GaBP2 (R3m): determination of the share of Ga replaced by Al required for a specified lattice parameter a

We require the share of Ga replaced by Al that brings the lattice parameter a of GaBP2 (R3m) to 3.545 Å (tolerance 0.001 Å). Runs were made with VASP 6.6.1 at the PBE level. The settings that can be calculated are 0, 33.3, 66.7 and 100 %. Values in between cannot be run.

We began at 33.3 %, which gives 3.541 Å.

This is too low, and a single run does not show which way to go, so a second run was made at 0 %. It gives 3.545 Å. This is within tolerance of the target, so the search ends after two runs.